This entry determines the biaxial strain in the (10-10) plane at which Zr3CN (R3c) attains a mean nearest-neighbour distance of 2.292 Å, within a tolerance of 0.001 Å. The calculations use PBE and were run in VASP. It should be understood that results can be obtained solely at -1, 0, +1 and +2 %.

The search begins at -1 %, where the value obtained is 2.269 Å. The value obtained so far is too low. Since stretching a crystal usually moves its atoms apart, the next run is made at +1 %, which gives 2.292 Å. It agrees with the target of 2.292 Å within the tolerance, which concludes the search.